The question is which thickness of a film with (10-10) faces brings the band gap of AlN (wurtzite) to 3.81 eV, within 0.01 eV. Calculations with HSE06@PBE in GPAW answer it. Structure relaxation used a different method: PBEsol. The available settings are 5.4, 8.1, 10.8 and 13.5 Å. No others can be run.

Starting at 8.1 Å yields 3.83 eV. The result lies above the target. With one point, the trend is unknown. The next run, at 10.8 Å, gives 3.94 eV.

The result moved away from the target. So the search turns to 5.4 Å, on the opposite side. The result is 3.81 eV. This meets the target of 3.81 eV within the tolerance. The search stops after three runs.